The task is to find, among 10 crystals of space group P4/mmm, one whose shear modulus is 42.02 GPa, within 2.00 GPa. I calculate candidates one by one with PBEsol in the unnamed code.

Here is the volume per atom for each candidate, as known from earlier calculations.

```
candidate   volume per atom (Å³)
Ti2NbRu3                   14.55
HgSnPb2Te4                 31.31
GeSnPb2Se4                 26.42
NbPtMo2                    15.67
LuBi2ClO4                  16.05
FePdPt2                    14.23
TiNbAl5W                   15.64
HfRu2Ge                    15.00
Ba2SnPbO6                  14.85
Mg2HfTiO6                  12.13
```

Among crystals of space group P4/mmm, a larger volume per atom mostly goes with a lower shear modulus, according to earlier results. That guides which candidate I try.

HfRu2Ge goes first, at 76.93 GPa.

Too high, so I move to a larger volume per atom. GeSnPb2Se4 has 26.42 Å³ and comes out at 33.27 GPa.

The value is too low. Next is LuBi2ClO4, with a smaller volume per atom of 16.05 Å³, and it gives 41.90 GPa.

This lies within the tolerance, so the search ends with this crystal after three runs.